Runs with PBE in the unnamed code were used to locate the shear strain ε_xz at which the energy above the undeformed crystal of SiC (P6_3mc) equals 5.1 meV/atom to within 0.4 meV/atom. Calculations can only be done at +0.4, +0.8, +1.2, +1.6 and +2 %.

The first run is at +1.2 % and gives 3.0 meV/atom. So far the value is too low. The next setting follows from the fact that the energy rises as the crystal is deformed further, which points to +1.6 %. Its result is 5.3 meV/atom. That result is within the tolerance of the target, which ends the search.